### The in-plane stress of TiNbVN3 (P3m1) as a function of the biaxial strain in the (11-20) plane

We look for the biaxial strain in the (11-20) plane that brings the in-plane stress of TiNbVN3 (P3m1) to 5.5 GPa, with a tolerance of 0.6 GPa. The calculations use CHGNet 0.3.0 as implemented in the chgnet package. We can run calculations at -1.6, -0.8, +0.8 and +1.6 %, and at no other settings.

We start at -0.8 %, which gives -2.9 GPa. It is well established that more stretching needs more tensile stress. With the current value too low, the sensible next choice is +1.6 %, and it yields 5.9 GPa. This is close enough to the target of 5.5 GPa, within the tolerance, and the search ends after two runs. By interpolation between the runs, 5.5 GPa itself corresponds to about +1.491 %.